The aim is to find the biaxial strain in the (001) plane at which the volume per atom of TaAs (I4_1md) reaches 17.221 Å³, to within 0.020 Å³. Calculations with PBEsol in VASP 6.6.1 are used for this. No settings other than -0.8, 0, +0.8 and +1.6 % are available for calculation.

The first run, at 0 %, gives 17.083 Å³.

Because stretching a crystal usually gives it more volume, a value that is too low points towards +0.8 %. That setting yields 17.207 Å³. The result is close enough to the target, and no further runs are needed.